# Looking for the shear strain between [100] and [001] that gives Sr2Hf3PbO9 (P4/mmm) the wanted mean nearest-neighbour distance

This search looks for the shear strain between [100] and [001] that brings the mean nearest-neighbour distance of Sr2Hf3PbO9 (P4/mmm) to 2.2296 Å (tolerance 0.0004 Å). Calculations use PBE in VASP. The available settings are limited to 0, +1.2, +2.4 and +3.6 %, and the answer must be sought among these.

Run 1 at 0 % gives 2.2378 Å. Since the first run already used an extreme setting and its value was too high, the search can only move one way. +2.4 % is next and gives 2.2332 Å. The linear estimate says about +4.3 %. We ran the nearest available setting, +3.6 %, and got 2.2297 Å. Close enough to 2.2296 Å, so we're done.